The mean nearest-neighbour distance of Al2O3 (R-3c) depends on the share of Al replaced by In. We look for the share of Al replaced by In at which it equals 2.007 Å, within 0.010 Å. All runs use MACE-MPA-0 in MACE 0.3.16. The calculations are limited to the settings 0, 25, 50, 75 and 100 %.

Start with a run at 0 %. This gives 1.873 Å. A first result below the target at the outermost setting leaves only one direction open. The search therefore turns to 50 % and finds 1.947 Å.

The linear estimate is 91 %. Of the available settings, 100 % is nearest. It yields 2.156 Å. We draw a straight line through the last two results. It meets the target near 64 %. We run at 75 %, the closest setting, and get 2.012 Å. That is close enough to 2.007 Å. No further run is needed.